## A search among crystals that contain lead for a chosen minimum direct gap

The task is to identify, from 13 crystals that contain lead, a crystal whose minimum direct gap equals 4.822 eV within 0.100 eV. I proceed candidate by candidate, calculating the minimum direct gap with PBE0@PBE in GPAW. Before these calculations, I relaxed the structures with a different method, r2SCAN.

The following table shows the mean atomic mass for each candidate, known in advance.

| candidate | structure | mean atomic mass (u) |
|---|---|---|
| Mg3SnPb2Se6 | C2/m | 89.99 |
| ZrSnPb2O6 | P4/mmm | 72.03 |
| HfSnPb2O6 | P4/mmm | 80.76 |
| Ba3Nb2PbO9 | P6_3/mmc | 63.27 |
| Cd5PbS6 | Cm | 80.13 |
| ZrSnPb2O6 | Amm2 | 72.03 |
| Rb2GePbO4 | C2 | 64.35 |
| MgPbTeSe | P3m1 | 109.52 |
| Sr2HfPbO6 | Fm-3m | 65.69 |
| MoPb2O5 | C2/m | 73.79 |
| CdPbSe2 | P-4m2 | 119.39 |
| ZnPbSeS | Pmm2 | 95.90 |
| WPb2O5 | C2/m | 84.78 |

In earlier results for crystals that contain lead, the mean atomic mass and the minimum direct gap have mostly moved in opposite directions, a higher mean atomic mass going with a smaller minimum direct gap. I follow this trend in picking the next candidate.

A first calculation, for Rb2GePbO4, gives 4.687 eV.

The result is below the target. Moving to a lower mean atomic mass, I took Ba3Nb2PbO9, at 63.27 u, which gives 4.887 eV.

That matches the target of 4.822 eV, and the search among the crystals is complete.